Which of 9 crystals of four elements has a Young's modulus of 42.47 GPa, within 3.00 GPa? We calculate the Young's modulus one candidate at a time with PBEsol in VASP 6.6.1.

The table below lists the formation energy for each candidate, taken from earlier calculations.

```
candidate           formation energy (eV/atom)
Cd5TeSeS3 (R3m)                         -0.530
Al4Ga2Sb3As3 (Pm)                       -0.211
HfTiPb2O6 (Fm-3m)                       -2.517
Al2GaIn2Sb5 (R3m)                       -0.078
Ba2Mg4BiAs3 (Cm)                        -0.856
MgZnNF (P-6m2)                          -1.313
In4GeBi2Te (I-42m)                      -0.011
BeCd3Se2S2 (P3m1)                       -0.596
Li2InPTe (P4/mmm)                       -0.483
```

In earlier results for crystals of four elements, the ones whose formation energy is higher mostly have a Young's modulus that is lower, so the formation energy is a useful guide here.

We start with Al4Ga2Sb3As3, which gives a Young's modulus of 85.84 GPa. The result is too high, so the next formation energy should be higher. In4GeBi2Te has -0.011 eV/atom. It gives 42.76 GPa. This is the crystal we were looking for, so the search stops here.